### Search for the pressure that gives TaVO5 (Pm) a target band gap

Sought: the pressure at which the band gap of TaVO5 (Pm) reaches 1.01 eV, within 0.03 eV. This is answered by calculations with PBE in GPAW 26.7.0. The available settings are limited to 0, 5, 10, 15 and 20 GPa.

The search begins at 0 GPa, which gives 0.59 eV. An extreme setting was used first and produced a result below the target. Only one side of the range is left to search. 10 GPa gave 0.99 eV. This is close enough to the target. The search was completed in two runs.